An ionisation energy of 4.95 eV, to within 0.03 eV, is the aim of a search among 12 sheets that contain bismuth. Candidates are calculated one at a time with rev-vdW-DF2 in VASP 6.6.1.

Earlier calculations give the following values of the mean nearest-neighbour distance for the candidates.

\begin{tabular}{lrr}
\hline
candidate & form & mean nearest-neighbour distance (Å) \\
\hline
ZnBi2Te4 & single layer & 2.9901 \\
Bi2Te3 & 3 layers & 3.1193 \\
BiSb3Se6 & single layer & 2.8305 \\
AgBiP2Se6 & 2 layers & 2.3500 \\
BiClO & single layer & 2.5722 \\
Bi2S2O & 2 layers & 2.5146 \\
BiSb3Te2Se4 & 3 layers & 2.8773 \\
Ge2Bi2Se5 & 2 layers & 2.8460 \\
MnBi2Te4 & single layer & 2.9857 \\
GeBiSbTe4 & 2 layers & 3.0239 \\
MnBi2S4 & 2 layers & 2.6738 \\
GeBi2Te2Se2 & single layer & 2.9160 \\
\hline
\end{tabular}

Earlier results for sheets that contain bismuth indicate that a larger mean nearest-neighbour distance mostly comes with a lower ionisation energy, and the candidates are chosen with this in mind. For Ge2Bi2Se5, taken first, the ionisation energy is found to be 5.47 eV. The result exceeds the target, and a candidate with a larger mean nearest-neighbour distance is therefore chosen, namely GeBiSbTe4 (3.0239 Å). It yields 4.88 eV. The last two results, joined by a straight line, suggest a mean nearest-neighbour distance of about 3.0028 Å. Among those left, ZnBi2Te4 (2.9901 Å) is closest, and it gives 5.21 eV. The search ends without a match. The mean nearest-neighbour distance of the wanted crystal is placed between 2.9901 Å and 3.0239 Å by the results so far and by the rule that guided the search. None of the candidates not yet tried lies in that range. Closest was GeBiSbTe4, at 4.88 eV.